An effective electron mass of 0.252 mₑ is wanted, within 0.010 mₑ. The candidates are 11 crystals that contain indium. Each is calculated in turn, with PBEsol+D3 in SIESTA. Before these calculations, the structures had been relaxed with r2SCAN.

For each candidate, band gap has already been calculated. The results are given in the table.

| candidate | structure | band gap (eV) |
|---|---|---|
| AlInO3 | R3c | 2.388 |
| RbKInAgCl6 | F-43m | 0.947 |
| In2O3 | R-3c | 1.028 |
| Ga2In2GeO8 | C2/m | 1.420 |
| RbKLiInCl6 | F-43m | 2.728 |
| RbKNaInCl6 | F-43m | 2.981 |
| AlIn3O6 | R3 | 1.681 |
| Al2In3P5 | I-4m2 | 1.242 |
| Al2Ga3InN6 | R3 | 2.053 |
| InSiCN | P3m1 | 1.627 |
| Al3InO6 | R3 | 3.673 |

The choice is guided by earlier results for crystals that contain indium. In these, a larger band gap mostly went with a larger effective electron mass. First, Al3InO6 is calculated. The result is 0.358 mₑ. This is too high. So a crystal with a smaller band gap is taken next: RbKLiInCl6, with 2.728 eV. It gives 0.468 mₑ. The result for RbKLiInCl6 moved away from the target. This goes against the rule of thumb. So the band gap is not all that counts. The search is continued. Since the value exceeds the target, we move to a smaller band gap and take RbKInAgCl6, whose band gap is 0.947 eV. The result is 0.257 mₑ. The target of 0.252 mₑ is met by this crystal. The search stops here.